The task is to find the pressure at which Tl (hcp) has a density of 11.3 g/cm³, within 0.1 g/cm³, using PBE calculations in VASP. Runs are possible at 0, 1.5, 3 and 4.5 GPa, and at no other settings.

The search opens at 4.5 GPa, with a result of 12.2 g/cm³. The result so far is too high, and physics points the way: pressure raises the density. Moving accordingly to 1.5 GPa gives 11.3 g/cm³. Close enough: the search is complete.